Candidates among films with (110) faces for a required density of states near the Fermi level

The task is to find, among 13 films with (110) faces, one whose density of states near the Fermi level equals 0.48 states/eV per atom within 0.04 states/eV per atom. Each candidate is calculated in turn with CP2K at the PBEsol level. Earlier calculations have given the mean nearest-neighbour distance for every candidate. These values are collected below.

```
candidate           crystal structure                     film  mean nearest-neighbour distance (Å)
TaAlRu2(110)                   P4/mmm                    4.4 Å                               2.5576
MoC(110)                  zinc blende                    4.9 Å                               1.9631
YScAs2(110)                    P4/mmm                   11.2 Å                               2.7578
Ti2AlGa(110)                     Pmmm                    6.9 Å                               2.7364
Lu3Sc2Se5(110)                      –  10 Å, Sc at the surface                               2.6824
BaSrCd2(110)                        –  11 Å, Ba at the surface                               3.4049
TaNbRu2(110)                   P4/mmm                    6.4 Å                               2.6438
AlPt(110)                   CsCl type                    4.3 Å                               2.6184
Al2NiCu(110)                   P4/mmm                    6.1 Å                               2.4712
Re2W5(110)                       C2/m                    4.3 Å                               2.4853
Ti2CN(110)                     P4/mmm                    4.2 Å                               2.0634
B7Sb2As5(110)                       –  12 Å, Sb at the surface                               2.0650
Co2Ir7Ru5Si14(110)                  –  15 Å, Co at the surface                               2.4465
```

The choice is guided by earlier results for films with (110) faces, in which the density of states near the Fermi level is mostly higher where the mean nearest-neighbour distance is larger.

A first calculation is made for MoC(110), giving 0.38 states/eV per atom. Too low a value calls for a larger mean nearest-neighbour distance, and B7Sb2As5(110), with 2.0650 Å, is calculated next, yielding 0.07 states/eV per atom. For B7Sb2As5(110), the rule of thumb fails, as the result departs from the target. Other factors besides the mean nearest-neighbour distance must play a part, and the search proceeds. As the value lies below the target, Re2W5(110) is selected, having a larger mean nearest-neighbour distance of 2.4853 Å. It gives 0.99 states/eV per atom. As the value lies above the target, Co2Ir7Ru5Si14(110) is selected, having a smaller mean nearest-neighbour distance of 2.4465 Å. It gives 0.50 states/eV per atom. The target, 0.48 states/eV per atom, is met by this crystal, which is therefore the one sought.